Setting the minimum direct gap of TaNb2VO10 (Pm) by adjusting the strain along [010] under uniaxial stress

Using GPAW at the PBEsol level, I search for the strain along [010] under uniaxial stress that brings the minimum direct gap of TaNb2VO10 (Pm) to 1.579 eV, with a tolerance of 0.010 eV. For this question I was limited to -2, -1, 0, +1 and +2 %.

I begin at +1 %, where I find 1.629 eV. Since the result is too high and one run does not indicate the direction, I add a run at 0 %, which gives 1.682 eV.

The last two runs, joined by a straight line, put the target at roughly +1.9 %. At +2 %, the nearest available setting, I find 1.577 eV. This matches the target of 1.579 eV within the tolerance, so I stopped the search after three runs.